The search looks among 10 crystals that contain tellurium for one with a band gap of 2.961 eV ± 0.100 eV. Candidates are calculated one by one with rSCAN in GPAW 26.7.0. All calculations used structures relaxed beforehand with PBE. The mean atomic mass of each candidate, known beforehand, is listed here.

| candidate | mean atomic mass (u) |
|---|---|
| AlAgTe2 (P-3m1) | 98 |
| ZnCd2Te3 (P3m1) | 112 |
| ZnTe (wurtzite) | 96 |
| CsKTeCl6 (F-43m) | 57 |
| GaCuTe2 (R-3m) | 97 |
| GaAuTe2 (I4/mcm) | 130 |
| GaInTe2 (I222) | 110 |
| Zn2TeSe (P-4m2) | 84 |
| Cs2TeCl6 (Fm-3m) | 67 |
| Tl3SbTe3 (R3m) | 160 |

For crystals that contain tellurium, earlier results indicate that the band gap is mostly smaller where the mean atomic mass is higher. The choice of candidates follows this trend. For Zn2TeSe, the first candidate, the band gap comes out at 1.343 eV. To bring the value up, CsKTeCl6 is chosen for its lower mean atomic mass of 57 u. It yields 2.865 eV. This is the crystal the search was looking for.